## A target density among crystals that contain nitrogen

This section searches 11 crystals that contain nitrogen for a density of 9.7 g/cm³ within 0.2 g/cm³. Each candidate is calculated in turn with PBEsol in VASP. The mean atomic mass of each candidate is already known and appears in the following table.

| candidate | structure | mean atomic mass (u) |
|---|---|---|
| AlB2PN2 | I-4m2 | 18 |
| GaAlN2 | Ima2 | 31 |
| Ga3B2SbAs3N3 | P31m | 52 |
| Zr2Hf2TiN5 | Immm | 66 |
| Ga3Sb3As2N4 | P3m1 | 65 |
| ZnSnN2 | Pna2_1 | 53 |
| Ga2AsN | F-43m | 57 |
| ZrRu5N6 | P-3m1 | 57 |
| AlGa2InAs2N2 | P3m1 | 57 |
| ZrHf2CN2 | C2 | 81 |
| MnMoCN | P-6m2 | 44 |

Earlier results for crystals that contain nitrogen show that those with a higher mean atomic mass mostly have a higher density. This guides the choice of candidates. We calculate ZrHf2CN2 first and obtain 11.5 g/cm³. We continue with Ga3Sb3As2N4, whose mean atomic mass is lower at 65 u, because the last result is too high. This yields 5.8 g/cm³. To bring the result up, we take a crystal with a higher mean atomic mass, namely Zr2Hf2TiN5 at 66 u. Its result is 9.8 g/cm³. This crystal meets the target of 9.7 g/cm³, and the search stops.